**Selection of a crystal by ionisation energy from sheets that contain chlorine**

Target: an ionisation energy of 8.28 eV, within 0.05 eV. Candidates: 9 sheets that contain chlorine. Method: r2SCAN+D3(BJ) in GPAW, one candidate per run. The crystal structures were relaxed beforehand with PBE+D3(BJ). Each candidate has a band gap from earlier calculations. These are listed below.

```
candidate,form,band gap (eV)
CaCl2,"parallel, Cl over a deeper Cl",6.10
ZnCl2,5 layers,4.51
CdCl2,4 layers,4.21
Mg2ZnCl6,single layer,5.80
CuCl2,2 layers,0.74
ZnCdCl4,3 layers,4.49
MgZnCl4,2 layers,5.19
Al2PCl,single layer,0.94
CaCdCl4,2 layers,4.61
```

Previous results on sheets that contain chlorine indicate that the ionisation energy is mostly higher when the band gap is larger. This trend directs the search. For Al2PCl, the first candidate, the ionisation energy is 6.29 eV. Since the value is below the target, the search moves to a larger band gap. CaCl2, at 6.10 eV, yields 8.43 eV. Fitting a straight line to the last two points places the target near a band gap of 5.74 eV. Mg2ZnCl6, with 5.80 eV, is nearest among those left and yields 8.46 eV. The result for Mg2ZnCl6 runs against the expected trend. The band gap does not fully determine the outcome. Further candidates follow. Since the value is above the target, the search moves to a smaller band gap. MgZnCl4, at 5.19 eV, yields 8.28 eV. The crystal meets the criterion, so no further candidate is needed. Total: four runs.